Which of 14 crystals that contain gallium reaches a band gap of 5.07 eV, within 0.20 eV, is settled by calculation. With HSE06@PBE in GPAW, the candidates are treated one at a time. The crystal structures had been relaxed beforehand with another method, PBE. For every candidate the mean atomic mass is already known, and the table below lists it.

| candidate | mean atomic mass (u) |
|---|---|
| YGaIn2N4 (Cm) | 56 |
| Al2Ga2InSbAs4 (Cm) | 73 |
| Al3GaIn2Sb6 (C2) | 93 |
| AlGa7N8 (P3m1) | 39 |
| AlGaO3 (Cm) | 29 |
| BaGa2As2 (P2_1/c) | 85 |
| AlGaIn2N4 (Ama2) | 48 |
| ZnGa4CdO8 (C2/m) | 42 |
| AlGaIn2N4 (P222_1) | 48 |
| Ga2O3 (C2/m) | 37 |
| GaBiO3 (I4/mcm) | 65 |
| Ga2InN3 (Cmc2_1) | 49 |
| Al2Ga2SiO8 (C2/m) | 27 |
| ZnGaTlO4 (R3m) | 58 |

Among crystals that contain gallium, a higher mean atomic mass has mostly gone together with a smaller band gap in earlier results, and the search makes use of this.

1. First we calculate ZnGa4CdO8, which gives 2.33 eV.
2. Since the value is too low, the next candidate is AlGaO3, with a lower mean atomic mass of 29 u. Its result is 4.76 eV.
3. A linear estimate from the last two results places the target near a mean atomic mass of 27 u. The closest candidate left is Al2Ga2SiO8, with 27 u. It yields 5.04 eV.

This crystal satisfies the search, which ends here after three runs.